The question here is which biaxial strain in the (100) plane brings the mean nearest-neighbour distance of ScAlN2 (P4/mmm) to 2.151 Å, within 0.001 Å. We answer it with PBEsol calculations in GPAW. Only -0.8, 0, +0.8 and +1.6 % are available as settings for the runs.

At 0 %, the first calculation comes out at 2.146 Å. With the current value too low, we can use a simple physical fact. Stretching a crystal usually moves its atoms apart. Following this, the search moves to +1.6 % and obtains 2.157 Å. Drawing a straight line through the last two results puts the target near +0.73 %. We take +0.8 %, the closest setting on offer, and get 2.151 Å. That is within the tolerance, so the search ends here after three runs.